Goal: find the biaxial strain in the (0001) plane that gives MgScGaO4 (R3m) a volume per atom of 11.629 Å³, to within 0.030 Å³. Method: r2SCAN in VASP 6.6.1. Only -1.5, 0, +1.5 and +3 % can be used as settings.

At 0 %, the first run gives 11.282 Å³. The current result is too low. We know that stretching a crystal usually gives it more volume. So we move to +3 %. The result there is 11.629 Å³. This is within the tolerance. The search ends after two runs.